I search 11 crystals of space group P2_1 that contain germanium for a shear modulus of 54.99 GPa, within 3.00 GPa. Each candidate gets its own MACE-MPA-0 calculation in MACE.

Here is the volume per atom for each candidate, as known from earlier calculations.

| candidate | volume per atom (Å³) |
|---|---|
| Ni2SiGe | 12.100 |
| Ge4SnPb | 27.931 |
| PdRuGe2 | 14.901 |
| CoPtSiGe | 14.036 |
| NaAgGeS3 | 24.622 |
| HfSi2GeO8 | 18.333 |
| Mg2SiGeN4 | 11.521 |
| PdPtSiGe | 15.768 |
| SiGe4Sn | 24.598 |
| CrMoSiGe | 14.351 |
| CoPdSiGe | 13.536 |

I let earlier results for crystals of space group P2_1 that contain germanium guide the choice. In those, the shear modulus is mostly lower where the volume per atom is larger. First comes PdPtSiGe. Its shear modulus is 50.46 GPa. That is too low, so I take a crystal with a smaller volume per atom next: PdRuGe2, whose volume per atom is 14.901 Å³. It gives 53.68 GPa. This meets the target 54.99 GPa within the tolerance, and the search ends with this crystal.